## Adjusting strain along [100] under uniaxial stress to reach a chosen mean nearest-neighbour distance in Zr2TiSiO8 (Cmmm)

The task was to determine at which strain along [100] under uniaxial stress Zr2TiSiO8 (Cmmm) has a mean nearest-neighbour distance of 1.865 Å to within 0.001 Å. I answered it with r2SCAN runs in the unnamed plane-wave code. The available settings are limited to -3, -2, -1 and 0 %, and I have no runs at any other value.

At -1 %, the first result was 1.878 Å.
The value so far is too high. Since stretching a crystal usually moves its atoms apart, I moved to -3 %, which gave 1.865 Å.
The result lies within the tolerance of the target, so no further runs are needed.